Among crystals of space group P3m1, a crystal with a given minimum direct gap

Here 11 crystals of space group P3m1 are searched for a minimum direct gap of 1.872 eV, within 0.050 eV, with one candidate at a time calculated by WC in ABINIT. Listed below is the volume per atom of each candidate, taken from earlier calculations.

| candidate | volume per atom (Å³) |
|---|---|
| LiInTe2 | 29.231 |
| AlAgS2 | 17.970 |
| Si5Ge | 20.424 |
| AlInP2 | 22.835 |
| AlGa2As2P | 21.911 |
| InBN2 | 10.438 |
| Al2SbAs | 25.924 |
| GaBN2 | 8.587 |
| LiAlTe2 | 26.115 |
| ScBN2 | 9.995 |
| CdZnS2 | 21.888 |

For crystals of space group P3m1, earlier results indicate that the minimum direct gap is mostly smaller where the volume per atom is larger. The search uses this as a guide.

To begin with, LiAlTe2 is calculated and yields 1.178 eV. That is too low, so a crystal with a smaller volume per atom comes next: CdZnS2, whose volume per atom is 21.888 Å³. It gives 1.274 eV. Since the result is too low, the next candidate has a smaller volume per atom. This is AlAgS2, at 17.970 Å³, and it gives 1.851 eV. Since this is within the tolerance of the target value, this crystal is the one that was looked for, found after three runs.